The question for Zn3CdTe2S2 (Cmm2) is this: at which biaxial strain in the (010) plane does its in-plane stress come to -1.42 GPa, within 0.20 GPa? Calculations with PBE+D3 in SIESTA 5.4.2 will tell us. In answering this, we are restricted to the settings at which a run can be made, namely -2, -1, +1 and +2 %.

We begin at +2 %, where the calculation yields 1.79 GPa. We know that more stretching needs more tensile stress. With the current value too high, this points us toward -1 %, and the run there gives -0.89 GPa. Fitting a straight line to the last two points, we expect the target at about -1.6 %, so the next run is at -2 %, the nearest available setting. It yields -1.74 GPa. Between the neighbouring settings -2 % and -1 % the result passes through the target of -1.42 GPa, but neither of them lands within the tolerance. The best we can offer is -2 %, at -1.74 GPa. A straight line through the two results suggests that the target corresponds to roughly -1.6 %.